We ask at which share of In replaced by Al the effective hole mass of In3AsP2 (Cm) reaches 0.368 mₑ, within 0.006 mₑ, and answer with PBEsol calculations in GPAW. Runs are available at 33.3, 50, 83.3 and 100 % and at no other setting.

Our first run uses 33.3 % and returns 0.204 mₑ. With the first run at an end setting already too low, the search continues in the one direction left open. It tries 50 % and obtains 0.252 mₑ. From the last two runs, a linear estimate puts the target at about 90 %. The run at 83.3 %, the nearest available setting, returns 0.351 mₑ. Since the last step goes the right way but stops short, we move on to 100 % and get 0.379 mₑ. Between 83.3 % and 100 %, two adjacent settings, the result passes through 0.368 mₑ. Neither setting comes within the tolerance, and the search ends here. 100 % lies closest with 0.379 mₑ. A straight line through both results meets the target at about 93 %.